## Matching a required minimum direct gap among crystals of space group P-3m1

The search covers 12 crystals of space group P-3m1 for a minimum direct gap of 0.551 eV ± 0.090 eV. Each candidate is calculated separately with LDA in Quantum ESPRESSO. Earlier calculations give the formation energy for each candidate:

| candidate | formation energy (eV/atom) |
|---|---|
| Pb3TeSe2 | -0.4688 |
| MoTeSe | -0.4566 |
| Ga5InN6 | -0.2633 |
| Na3TaSb2O9 | -2.1770 |
| Cs2ZrF6 | -3.6361 |
| TaAg3Sb2O9 | -1.4486 |
| CdPb2S3 | -0.6050 |
| Sr3Ti2SnO9 | -3.2345 |
| Sr3ZrTi2O9 | -3.5904 |
| Sr3Ti2PbO9 | -3.0179 |
| Sr3HfTi2O9 | -3.6221 |
| ScAlCu2O4 | -2.4472 |

In earlier results for crystals of space group P-3m1, the formation energy and the minimum direct gap mostly move in opposite directions. A candidate with a higher formation energy is therefore expected to have a smaller minimum direct gap. First run: ScAlCu2O4, giving 2.104 eV. The value is too high. TaAg3Sb2O9, whose formation energy is higher at -1.4486 eV/atom, gives 1.352 eV. A straight line through the last two results puts the target at a formation energy of about -0.3849 eV/atom. Closest among those left is MoTeSe (-0.4566 eV/atom), which gives 1.313 eV. To bring the value down, Ga5InN6 (formation energy -0.2633 eV/atom, so higher) is tried: 0.626 eV. The target is met within the tolerance, and this crystal ends the search.